### Search among crystals of three elements for a target net spin moment per atom

For 10 crystals of three elements, the question is which one has a net spin moment per atom of 0.46 μB within 0.02 μB. Runs use TPSS with VASP, one crystal at a time. Before these calculations, all structures had been relaxed with r2SCAN.

Earlier calculations provide the density of states near the Fermi level for all candidates, as shown here.

| candidate | DOS within 0.2 eV of the Fermi level (states/eV per atom) |
|---|---|
| In2Co3Bi2 (C2/m) | 0.712 |
| VIrO4 (Cmmm) | 0.601 |
| LiCu2F6 (P321) | 0.251 |
| Co4PtGe (P-6m2) | 1.156 |
| VPb2O4 (I4/mmm) | 0.275 |
| HfTiBr6 (Fm-3m) | 0.622 |
| Y3CoO6 (P-62m) | 0.571 |
| CoCu2Sn (Heusler) | 0.655 |
| LiNiO2 (R-3m) | 0.559 |
| AlFe3C (Pm-3m) | 0.845 |

Among crystals of three elements, a higher density of states near the Fermi level has mostly gone with a larger net spin moment per atom in earlier results. The choice of the next candidate relies on this, within crystals of three elements only.

A first calculation for VIrO4 yields 0.12 μB. Below target, so a higher density of states near the Fermi level is needed. In2Co3Bi2, at 0.712 states/eV per atom, gives 0.45 μB. With this result the crystal meets the target of 0.46 μB, after two runs in all.